A search was made among 14 crystals of space group I4/mmm that contain cobalt for a density of states near the Fermi level of 0.48 states/eV per atom, within 0.02 states/eV per atom, with each candidate calculated in turn using r2SCAN in the unnamed code. Earlier calculations had already provided the mean nearest-neighbour distance for each candidate, as shown below.

```
candidate	mean nearest-neighbour distance (Å)
Al4Co2CuRu	2.456
FeCo2	2.450
TiCo2Si2	2.321
HfCo2Si2	2.347
LaCo2Ge2	2.506
CoGe2	2.508
Fe4Co3Ni	2.454
CoAuSn	2.655
MnCo5Ni2	2.497
ZrCo2Si2	2.356
CaCo2Si2	2.406
CoNi2Si6	2.300
Al2Co	2.479
MnCo5Pd2	2.599
```

In earlier results for crystals of space group I4/mmm that contain cobalt, crystals whose mean nearest-neighbour distance was larger mostly also had a higher density of states near the Fermi level. Candidates were chosen with this in mind. The first candidate was CoNi2Si6, whose density of states near the Fermi level came out as 0.13 states/eV per atom. As the value fell short of the target, the next candidate was MnCo5Ni2, whose mean nearest-neighbour distance was larger at 2.497 Å. The result was 0.56 states/eV per atom. A straight line through the last two results put the target at a mean nearest-neighbour distance of about 2.460 Å. Of the candidates left, Al4Co2CuRu came nearest, at 2.456 Å, and it gave 0.30 states/eV per atom. A linear estimate based on the last two results gave a mean nearest-neighbour distance of about 2.484 Å. The candidate Al2Co, with 2.479 Å, was closest and resulted in 0.47 states/eV per atom. This crystal satisfied the requirement of 0.48 states/eV per atom, and the search closed after four runs.